Search over biaxial strain in the (0001) plane for a prescribed volume per atom of Ti3GeO8 (R3m)

The biaxial strain in the (0001) plane is varied until the volume per atom of Ti3GeO8 (R3m) equals 23.978 Å³ to within 0.030 Å³. Each run is a calculation with PET-OMAD-S in UPET 0.3.1. The set of admissible settings is restricted to 0, +1.2, +2.4 and +3.6 %.

At 0 %, the starting point, the calculation returns 23.314 Å³. The present value is too low. As stretching a crystal usually gives it more volume, the appropriate next setting is +2.4 %. The calculation at this setting gives 23.752 Å³.

On a linear estimate from the last two runs, the target lies near +3.6 %. The closest setting available is +3.6 %, and the result there is 23.977 Å³. As this lies within the tolerance, the search terminates here.